Among 13 films with (11-20) faces, we look for an ionisation energy of 5.88 eV, allowing a tolerance of 0.05 eV. The ionisation energy is computed with LDA in CP2K, one candidate at a time. The calculations start from structures that had been relaxed with r2SCAN. For each candidate, the band gap from earlier calculations is given in the table below.

| candidate | crystal structure | film | band gap (eV) |
|---|---|---|---|
| MgCdS2(11-20) | P3m1 | 4.1 Å | 2.791 |
| ZnS(11-20) | R3m | 5.7 Å | 2.550 |
| Cd5Te4S(11-20) | R3m | 4.5 Å | 2.047 |
| MgHgTe2(11-20) | R3m | 4.6 Å | 2.049 |
| ScGaCu2O4(11-20) | P-3m1 | 4.6 Å | 0.769 |
| AlBN2(11-20) | P3m1 | 4.3 Å | 1.833 |
| MgTe(11-20) | wurtzite | 11.4 Å | 2.488 |
| CdPbSeS(11-20) | R3m | 8.1 Å | 1.367 |
| Mg2PCl(11-20) | P-6m2 | 11.2 Å | 1.098 |
| GaInAsN(11-20) | R3m | 5.4 Å | 0.177 |
| Al3Ga2As5(11-20) | R3m | 8.0 Å | 1.106 |
| CdPb4Te4S(11-20) | R3m | 8.8 Å | 0.903 |
| MnZnS2(11-20) | P3m1 | 5.8 Å | 0.637 |

The choice of the next candidate follows a tendency seen in earlier results for films with (11-20) faces, where a larger band gap mostly goes with a higher ionisation energy. The search begins with CdPbSeS(11-20). Its ionisation energy is 5.04 eV. The value falls short of the target, so we turn to a larger band gap and calculate MgTe(11-20) (2.488 eV), which yields 6.12 eV. A linear estimate from the last two results places the target near a band gap of 2.239 eV. The closest remaining candidate is MgHgTe2(11-20) (2.049 eV), which yields 5.70 eV. The search ends here without a match for the target of 5.88 eV. The results obtained so far, read alongside the guiding rule, indicate that the wanted crystal should have a band gap between 2.049 eV and 2.488 eV. No candidate that remains untried has a band gap in this interval. Of the crystals computed, MgHgTe2(11-20) came closest, with a value of 5.70 eV.